Which of 13 crystals of two elements has a density within 0.1 g/cm³ of 4.2 g/cm³? Candidates are calculated one by one with r2SCAN+D4 in the unnamed code. The candidates and their known mean atomic mass are as follows.

\begin{tabular}{lrr}
\hline
candidate & structure & mean atomic mass (u) \\
\hline
Bi2Se3 & R-3m & 131 \\
Ga2O3 & Cmcm & 37 \\
InTe & R3m & 121 \\
GaS & Pnnm & 51 \\
CaF2 & fluorite & 26 \\
NaF & rock salt & 21 \\
CaO & rock salt & 28 \\
In2O3 & P-4m2 & 56 \\
Mg3As2 & Pn-3m & 45 \\
SiO2 & P4\_2/mnm & 20 \\
CdTe & wurtzite & 120 \\
CuS & P4\_2/mmc & 48 \\
GaSe & P6\_3/mmc & 74 \\
\hline
\end{tabular}

For crystals of two elements, earlier results link a higher mean atomic mass with a higher density in most cases. Candidates are picked on that basis. The first candidate is CuS, with a density of 4.5 g/cm³. Above target. Next is Ga2O3, chosen for its lower mean atomic mass (37 u), with the result 6.8 g/cm³. For Ga2O3, the result departs from the rule of thumb and moves away from the target. Factors besides mean atomic mass play a role here. The search proceeds. To bring the value down, SiO2 is calculated next, with a lower mean atomic mass of 20 u. It yields 4.3 g/cm³. The value falls inside the tolerance. This is the crystal the search was for.